Our task is to find, among 12 crystals of four elements, a crystal whose Young's modulus is 157.20 GPa, within 5.00 GPa. We use PET-OMat-S+D3(BJ) in UPET and calculate one candidate after another.

Each candidate's mean nearest-neighbour distance is known from earlier calculations, as shown in this table:

| candidate | structure | mean nearest-neighbour distance (Å) |
|---|---|---|
| Li2TiWO6 | R3 | 1.900 |
| Al4TeSe2S | R3m | 2.472 |
| Cd5HgSeS5 | Cm | 2.550 |
| YAlGa2N4 | I-4 | 1.970 |
| In8Te2Se3S3 | Cm | 2.645 |
| ZnCd3Se3S | Pm | 2.500 |
| LiGeBSe4 | I-4 | 2.178 |
| Mo3TeSe4S | Cm | 2.503 |
| HfSn2Se5S | Cm | 2.661 |
| Bi4TeSeS4 | Cm | 2.814 |
| Zn2Cd2Se3S | Fmm2 | 2.445 |
| In8Te3Se3S2 | P3m1 | 2.706 |

To choose well, we use what earlier results show for crystals of four elements, namely that a larger mean nearest-neighbour distance mostly comes with a lower Young's modulus.

1. First we calculate In8Te2Se3S3 and get a Young's modulus of 31.93 GPa.
2. Too low. So we look for a smaller mean nearest-neighbour distance and choose Li2TiWO6, at 1.900 Å. Its result is 198.10 GPa.
3. Following a straight line through the two latest results, we want a mean nearest-neighbour distance near 2.083 Å. LiGeBSe4, with 2.178 Å, is the closest one left. It gives 42.60 GPa.
4. A linear estimate based on the last two results points to a mean nearest-neighbour distance of about 1.973 Å. We pick YAlGa2N4, whose mean nearest-neighbour distance of 1.970 Å is nearest among the remaining crystals, and get 159.14 GPa.

We have found our crystal, so the search is finished.